We looked for the biaxial strain in the (001) plane that brings the strain normal to the plane of VWSi2Ge2 (P4/mmm) to −1.35 %, with a tolerance of 0.10 %, using SevenNet-0 in SevenNet 0.13.0. The calculations could be done at -2, -1, +1 and +2 % only.

At +1 %, the result is −0.70 %. Since a crystal that is stretched in a plane usually gets thinner across it and our value was too high, it made sense to try +2 % next. That run gave −1.34 %. This meets the target of −1.35 % within the tolerance, which ends the search.